To find the biaxial strain in the (11-20) plane that brings the density of states near the Fermi level of ThRu3Si2 (P6/mmm) to 0.657 states/eV per atom, within a tolerance of 0.008 states/eV per atom, a sequence of PBEsol calculations was run with the unnamed plane-wave code. Because runs can be performed only at 0, +1, +2 and +3 %, the discussion that follows is confined to these settings.

A calculation at 0 % provides the starting value of 0.640 states/eV per atom. A value that is too low at the very end of the range leaves only the settings on one side to be tried, and the search accordingly moved to +2 %, where the result was 0.723 states/eV per atom.

Since the results at 0 % and +2 % bracket the target, +1 %, lying between them, is tried next and yields 0.678 states/eV per atom. No available setting satisfies the target of 0.657 states/eV per atom. The results for the adjacent settings 0 % and +1 % lie on either side of it without coming within the tolerance, and the nearer of them, 0 %, gives 0.640 states/eV per atom. Interpolating linearly between the two suggests that the target would be reached at about +0.4 %.